Locating the thickness of a film with (11-20) faces that yields a desired electron affinity for MgCd2O3 (P3m1)

The aim is an electron affinity of 3.85 eV (tolerance 0.04 eV) for MgCd2O3 (P3m1), to be reached by varying the thickness of a film with (11-20) faces. Calculations use PBE in the unnamed code. No setting other than 3.5, 5.2, 7 and 8.7 Å can be sampled.

We start at 8.7 Å and obtain 4.57 eV. The opening run at the edge of the range produced a value that is too high. With one side excluded, the search continues at 5.2 Å, which yields 4.25 eV. The change was in the right direction but too small. Moving further, to 3.5 Å, yields 3.84 eV. This value falls inside the tolerance, which concludes the search.